A screen of crystals of space group R3m that contain selenium by minimum direct gap

Which of 11 crystals of space group R3m that contain selenium has a minimum direct gap of 1.1 eV, within 0.1 eV? The minimum direct gap is calculated for one candidate at a time. The calculations use GLLB-SC in GPAW. A separate method was used for the structures. They were relaxed with PBE+D3(BJ) first. Each candidate comes with a known mean atomic mass. The values are listed here.

```
candidate,mean atomic mass (u)
Sb2TeSeS,96
WSeS,98
W4SeS7,87
BiSbTe2Se,133
HfSeS,97
InBiSe3,112
Bi2TeSeS,131
Bi2Te2Se,150
BiAsTeSe2,114
MoSeS,69
GaSe,74
```

Earlier results cover crystals of space group R3m that contain selenium. In them, the minimum direct gap is mostly smaller where the mean atomic mass is higher. This helps decide which candidate to try.

1. Start with BiSbTe2Se. The calculation gives 0.2 eV.
2. That is too low. So the next crystal should have a lower mean atomic mass. The choice is Sb2TeSeS, with a mean atomic mass of 96 u. It gives 0.9 eV.
3. Draw a straight line through the last two results. It reaches the target near a mean atomic mass of 85 u. The closest remaining candidate is W4SeS7, with 87 u. Its result is 2.0 eV.

Consider where the search now stands. Judging by the results and the search rule, the wanted mean atomic mass lies between 87 u and 96 u. Every candidate still untried falls outside this interval. The best result so far is that of Sb2TeSeS. It reached 0.9 eV. The search therefore closes without a match.